The question is which biaxial strain in the (010) plane brings the minimum direct gap of WGeO4 (Pnna) to 1.60 eV, within 0.02 eV. Calculations with PBE in VASP answer it. The available settings are -1, -0.5, 0, +0.5 and +1 %. No others can be run.

The search starts at 0 %. The result is 1.45 eV. Too low. A probe at -1 % is needed to find the direction. It yields 1.29 eV. A straight line through the last two runs reaches the target near +0.94 %. The nearest available setting is +1 %. It gives 1.59 eV. The value falls inside the tolerance. The search took three runs in all.